# Search for a target band gap among crystals that contain hafnium

The aim is to find which of 10 crystals that contain hafnium has a band gap of 3.562 eV, within 0.100 eV. The band gap is calculated for one candidate at a time with SCAN in VASP. Before these calculations, the structures had been relaxed with HSE06. Known values of the mean atomic mass for all candidates are given in the table.

\begin{tabular}{lrr}
\hline
candidate & structure & mean atomic mass (u) \\
\hline
Zr2HfTiS6O2 & C2 & 53 \\
BaHfAl2O6 & R32 & 47 \\
HfSiO4 & F-43m & 45 \\
Zr2HfTiS2O6 & C2 & 47 \\
Ba2HfSe4 & I4/mmm & 110 \\
HfPb2Se4 & I4/mmm & 130 \\
Zr2HfTiO8 & C222 & 45 \\
Zr2HfTiO8 & Cmm2 & 45 \\
Zr2HfTiS8 & C222 & 55 \\
Zr2HfTiS4O4 & C2 & 50 \\
\hline
\end{tabular}

In selecting candidates, use was made of the observation that crystals that contain hafnium with a higher mean atomic mass mostly have a smaller band gap, according to earlier results. Zr2HfTiS6O2 is calculated first and gives 1.060 eV. The result lies below the target, so HfSiO4, whose mean atomic mass is lower at 45 u, is calculated next. It yields 5.290 eV. This result is too high, so a crystal with a higher mean atomic mass is taken next: Zr2HfTiS4O4, with 50 u. It gives 0.867 eV. The value falls short of the target. The next candidate therefore has a lower mean atomic mass: BaHfAl2O6, at 47 u, which gives 3.599 eV. This crystal is therefore the one sought.